The task is to find the thickness of a hydrogen-capped film with (111) faces at which C (diamond) has a minimum direct gap of 7.7 eV, within 0.1 eV. I use SCC-DFTB+LJ in DFTB+ for the calculations. For this exercise, runs are possible at 6.2, 10.3, 14.4 and 18.6 Å only.

Starting at 18.6 Å, I obtain 7.0 eV. My first run already used a setting at one end of the range, and its value came out too low. That leaves only settings on one side, so I try 14.4 Å next. It gives 7.1 eV. I moved in the right direction but fell short, so the next run is at 10.3 Å, further on. It gives 7.3 eV. That step was in the right direction, though too small. At 6.2 Å, further along, I get 7.7 eV. That is within the tolerance, which ends the search.

The table below lists all the runs I have just described, in the order in which I made them.

```
thickness (Å)  minimum direct gap (eV)
18.6                               7.0
14.4                               7.1
10.3                               7.3
6.2                                7.7
```